A Young's modulus of 107.02 GPa, within 9.00 GPa, is to be found among 10 crystals of space group Pm that contain nitrogen. Calculations with PET-MAD-S 1.6 in UPET 0.3.1 are carried out for one candidate at a time.

From earlier calculations, the formation energy is known for each of the candidates. The table below gives these values.

\begin{tabular}{lr}
\hline
candidate & formation energy (eV/atom) \\
\hline
AlGaPN & -0.5622 \\
Al2Ga4SbP2N3 & -0.3866 \\
B8PN7 & -0.9690 \\
ZrHfTiRuN4 & -1.3876 \\
Al2Ga4SbN5 & -0.4649 \\
GaAl3N4 & -1.4051 \\
GaInAsN & -0.1116 \\
ZrHf3SiCN2 & -1.1993 \\
YScAl2N4 & -1.5670 \\
Zr2As3S12N & -0.4647 \\
\hline
\end{tabular}

In earlier results for crystals of space group Pm that contain nitrogen, the Young's modulus mostly falls as the formation energy rises, a higher formation energy going with a lower Young's modulus. This trend guides the selection. For the first candidate, GaAl3N4, the calculation gives 303.41 GPa. This result is too high, so a crystal with a higher formation energy is taken next: B8PN7, with a formation energy of -0.9690 eV/atom. It gives 707.69 GPa. Against the expectation from the rule of thumb, the value for B8PN7 lies further from the target. It follows that the formation energy is not all that matters, and further candidates are examined. Since the value exceeds the target, a candidate with a higher formation energy is chosen, namely GaInAsN (-0.1116 eV/atom). The calculation yields 103.48 GPa. This crystal is therefore the one that was sought, and the search ends.